The question is simple to state: what biaxial strain in the (0001) plane gives Si2GeSn (R3m) a mean nearest-neighbour distance of 2.460 Å, to within 0.001 Å? Calculations with MACE-MPA-0 in MACE provide the answer. For this question, I am limited to -3.6, -2.4, -1.2 and 0 %.

I begin at -3.6 %, which gives 2.435 Å. My result is too low at this point. Since stretching a crystal usually moves its atoms apart, the next setting should be -1.2 %. It gives 2.452 Å. A straight line through the last two runs reaches the target at about -0.1 %. The nearest setting available is 0 %, which gives 2.460 Å. That is close enough to the target of 2.460 Å, and I stop after three runs.

The following table gives all of these runs in the order in which I made them.

```
strain (%),mean nearest-neighbour distance (Å)
-3.6,2.435
-1.2,2.452
0,2.460
```